The task is to find, among 14 crystals of two elements, a crystal whose volume per atom is 16.48 Å³ to within 0.80 Å³. Each candidate is calculated separately using CP2K 2026.2 with LDA.

The candidates are listed below with their known values of mean atomic mass.

```
candidate,structure,mean atomic mass (u)
CO2,fluorite,15
Al2O3,C2/m,20
Si4Sn,C2/m,46
Si4Ge,R-3m,37
ZrH,P4_2/mmc,46
Bi7Sb,R3m,198
CaTe,rock salt,84
Si2C,Cm,23
Si2Ge,Imm2,43
Mn5Si3,P6_3/mcm,45
YN,P6_3/mmc,51
In2Se3,Pnma,93
YSb,rock salt,105
SiSn,wurtzite,73
```

To choose the next candidate, I relied on earlier results for crystals of two elements: in these, a higher mean atomic mass mostly comes with a larger volume per atom.

First I calculated ZrH, and the volume per atom is 12.38 Å³.

Since the result is too low, I moved to SiSn, whose mean atomic mass is higher at 73 u. The result is 25.86 Å³.

Drawing a straight line through the two latest results suggests a mean atomic mass of roughly 54 u. The closest remaining crystal is YN, at 51 u, which yields 16.32 Å³.

This crystal is the one that matches the target of 16.48 Å³, so the search is complete.